Using GPAW at the HSE06@PBE level, we search for the biaxial strain in the (11-20) plane that brings the minimum direct gap of Sr6Li2SbAsO12 (R-3) to 5.024 eV within 0.020 eV. Geometry relaxation had been carried out with r2SCAN before these calculations. Within this study, simulations are restricted to -1.6, -0.8, 0, +0.8 and +1.6 %.

The first run, at 0 %, gives 5.212 eV.

Above target after one run, the search continues at +0.8 %, with a result of 5.119 eV.

The linear estimate from the last two runs is about +1.62 %. At +1.6 %, nearest to it, the result is 5.023 eV.

This lies within the tolerance of the target, so the search ends after three runs.